# Biaxial strain in the (111) plane as a control on the minimum direct gap of LiF (rock salt)

Which biaxial strain in the (111) plane gives LiF (rock salt) a minimum direct gap of 8.438 eV, within 0.030 eV, is the question here, and calculations with WC in GPAW 26.7.0 settle it. Runs are available at -2, -1, 0, +1 and +2 % and at no other settings.

Starting at 0 %, we find 8.776 eV. The first value is too high, but the way down is not yet clear. A run at +2 % gives 8.426 eV. This meets the target of 8.438 eV within the tolerance, so no further runs are needed.